Target: a net spin moment per atom of 0.30 μB within 0.03 μB. Candidates: 9 crystals of space group F-43m. Calculations: PBE, VASP, one at a time.

Earlier calculations give the following values of mean nearest-neighbour distance for the candidates.

| candidate | mean nearest-neighbour distance (Å) |
|---|---|
| Cr4GaS8 | 2.33 |
| V4AlSe8 | 2.43 |
| TiAlCo4 | 2.47 |
| MnAlNiSn | 2.73 |
| MnInNiSn | 2.88 |
| MnGaNiSn | 2.77 |
| GdZnHgPt | 2.99 |
| CdCo4CuO8 | 1.95 |
| CaNdTaZnO6 | 2.15 |

Earlier results for crystals of space group F-43m show that those with a larger mean nearest-neighbour distance mostly have a larger net spin moment per atom. This guides the choice among the candidates.

1. First, MnGaNiSn. Result: 0.96 μB.
2. Too high. Next candidate, smaller in mean nearest-neighbour distance: Cr4GaS8 (2.33 Å), with 0.84 μB.
3. Too high, so a crystal with a smaller mean nearest-neighbour distance is next: CdCo4CuO8, with mean nearest-neighbour distance 1.95 Å. It gives 0.07 μB.
4. A straight line through the last two results puts the target at a mean nearest-neighbour distance of about 2.06 Å. Nearest among those left: CaNdTaZnO6 (2.15 Å), which gives 0.30 μB.

This meets the target of 0.30 μB, so the search ends with this crystal.